Among 9 zinc-doped crystals that contain carbon, we look for one whose change in volume per atom is 0.5 %, give or take 0.1 %, using PBEsol in VASP to calculate one candidate after another. From earlier calculations, the distance to the site's neighbours of each candidate is already known:

```
candidate  crystal structure                      defect  mean distance to neighbours (Å)
Ag2CO3                P2_1/m  Zn-doped, cell of 36 atoms                             2.04
LiC6                  P6/mmm  Zn-doped, cell of 28 atoms                             2.75
Hf2InC              P6_3/mmc  Zn-doped, cell of 32 atoms                             3.17
Zr2InC              P6_3/mmc  Zn-doped, cell of 32 atoms                             3.21
Ti2GaC              P6_3/mmc  Zn-doped, cell of 32 atoms                             2.93
Ta2AlC              P6_3/mmc  Zn-doped, cell of 32 atoms                             2.95
NiCO3                   R-3c  Zn-doped, cell of 40 atoms                             2.09
LiCSN                 P6_3mc  Zn-doped, cell of 32 atoms                             2.06
SiC                 wurtzite  Zn-doped, cell of 36 atoms                             2.04
```

Earlier results for zinc-doped crystals that contain carbon show that those with a larger distance to the site's neighbours mostly have a smaller change in volume per atom. This guides the choice of the next candidate.

First up is Zn-doped Hf2InC, which gives -0.7 %. The value falls short, which calls for a smaller distance to the site's neighbours. Next comes Zn-doped Ta2AlC, with 2.95 Å, and it yields -0.1 %. A straight line through the last two results puts the target at a distance to the site's neighbours of about 2.73 Å. Of the crystals left, Zn-doped LiC6 comes nearest, at 2.75 Å, and gives 17.9 %. A straight-line estimate from the last two runs calls for a distance to the site's neighbours of around 2.94 Å. Next comes Zn-doped Ti2GaC, the nearest remaining candidate at 2.93 Å, which gives 0.1 %. Across four runs, the results and the guiding rule narrowed the likely distance to the site's neighbours of the wanted crystal to between 2.75 Å and 2.93 Å. Yet the list of untried candidates holds none in that range. The search therefore closes with Zn-doped Ti2GaC as the closest result, at 0.1 %.